A formation energy of -1.94 eV/atom, within 0.06 eV/atom, is sought among 15 crystals that contain iodine. For this purpose, the candidates are calculated individually with UPET at the PET-OMat-S+D3(BJ) level. Earlier calculations provide the volume per atom of every candidate, as summarised in the table below.

| candidate | structure | volume per atom (Å³) |
|---|---|---|
| NbBiI8 | C2/m | 38.948 |
| LaAsI6 | R3 | 41.055 |
| SbAsS2I2 | P2_1/m | 27.906 |
| Rb2SnPbI6 | P4/mmm | 48.303 |
| CsRbCa2I6 | P4/mmm | 45.363 |
| BiAsS2I2 | Pmc2_1 | 28.468 |
| KBaI3 | R-3 | 50.696 |
| SbI3 | R-3 | 40.355 |
| BiTeI | P3m1 | 37.377 |
| Cd2PI | R3m | 31.198 |
| YI3 | P-31m | 41.542 |
| MgAlSe2I | P2/m | 26.740 |
| Zr2I3Br3 | Pm | 33.569 |
| Be2IBr3 | Cm | 28.501 |
| MgB2I8 | P-3m1 | 38.669 |

Among crystals that contain iodine, earlier results indicate that the formation energy is mostly lower where the volume per atom is larger. This trend was used in selecting candidates. The calculation for Rb2SnPbI6, chosen as the first candidate, gives -1.17 eV/atom. This result is too high, so a crystal with a larger volume per atom is taken next: KBaI3, with a volume per atom of 50.696 Å³. It gives -1.92 eV/atom. This crystal is thus the one sought, and no further candidates were calculated. In total, two runs were made.